# Selecting among crystals that contain magnesium by their effective electron mass

The aim is to find, among 13 crystals that contain magnesium, a crystal whose effective electron mass is 0.26 mₑ to within 0.01 mₑ. Candidates were calculated one after another using r2SCAN in VASP. Values of the band gap from earlier calculations are available for all candidates and are shown in the table.

```
candidate     structure  band gap (eV)
MgAs3P               Pc          0.364
Mg3TeSeS           P3m1          2.114
MgSc2SnO6          Imm2          2.141
Mg2Cd3HgTe6          C2          1.325
MgCd3S4            Amm2          1.984
Mg3Hg2Te5         I-4m2          1.041
MgCd3Se2S2          R3m          1.357
Mg2Cd2TeSeS2       Amm2          1.640
MgZnS2              R3m          3.041
MgCdSn2O6            R3          2.428
MgSnTeSe           P3m1          0.484
Mg4ZrSnO8         F-43m          3.310
MgCd7Se8           P3m1          1.223
```

Earlier results for crystals that contain magnesium show that those with a larger band gap mostly have a larger effective electron mass. This tendency guides the choice of the next candidate.

A first calculation on Mg4ZrSnO8 yields 0.36 mₑ. The next candidate is MgCdSn2O6, selected for its smaller band gap of 2.428 eV, since the previous value was too high. Its result is 0.26 mₑ. This crystal meets the target within the tolerance and is the one sought.